Calculations with VASP 6.6.1 at the PBE level are used to find the biaxial strain in the (001) plane at which V3Co4NiSi4 (Pm) has a density of 6.530 g/cm³ ± 0.010 g/cm³. Calculations are available only at -2.4, -1.6, -0.8 and 0 %.

At -0.8 %, the first calculation yields 6.553 g/cm³. The current value is too high. Since stretching a crystal usually lowers its density, the next setting is 0 %, which gives 6.495 g/cm³. Result: no setting within the tolerance. Neighbouring settings -0.8 % and 0 % give values on either side of 6.530 g/cm³. The nearer one is -0.8 %, at 6.553 g/cm³. Interpolating linearly, 6.530 g/cm³ would be reached at about -0.48 %.